**Finding the strain along [111] under uniaxial stress that gives CsMgF3 (cubic perovskite) a chosen mean nearest-neighbour distance**

Which strain along [111] under uniaxial stress gives CsMgF3 (cubic perovskite) a mean nearest-neighbour distance of 2.267 Å, to within 0.001 Å? PBEsol runs in VASP settle this. Runs are possible only at the following settings: -3, -1.5, 0, +1.5 and +3 %.

At 0 % the first run gives 2.260 Å.

The result so far is too low. As stretching a crystal usually moves its atoms apart, the search moves to +1.5 %, which yields 2.263 Å.

A linear estimate from the last two runs gives about +3.5 %. The next run uses the nearest setting, +3 %, and gives 2.267 Å.

The target 2.267 Å is met within the tolerance, and the search ends.